The task is to find which of 11 crystals that contain lead has an elastic constant C11 of 106.12 GPa, within 8.00 GPa. The elastic constant C11 is calculated one candidate at a time with PBEsol in VASP.

From earlier calculations, the formation energy of each candidate is already known:

```
candidate,formation energy (eV/atom)
HfTiPb2O6 (P4mm),-2.5365
Ni3Pb2S2 (R-3m),-0.3789
RhPb (P6/mmm),-0.0755
ZrPb3 (I4/mmm),0.0171
Ba2ZrPbO6 (Fm-3m),-2.6018
YCdPb (half-Heusler),-0.1772
Cs2VPbBr6 (Fm-3m),-1.3629
Ni3Pb2Se2 (R-3m),-0.2696
SiPb (NiAs type),0.5272
TiPbSeO2 (P4mm),-1.8425
MgAl4PbO8 (F-43m),-2.6453
```

The choice is guided by earlier results for crystals that contain lead: in those, a higher formation energy mostly came with a lower elastic constant C11. The first candidate is Ba2ZrPbO6, and its elastic constant C11 comes out at 263.28 GPa. That is too high, so the next candidate should have a higher formation energy: Ni3Pb2S2, with a formation energy of -0.3789 eV/atom. It gives 103.43 GPa. That is close enough to 106.12 GPa, so the search stops with this crystal.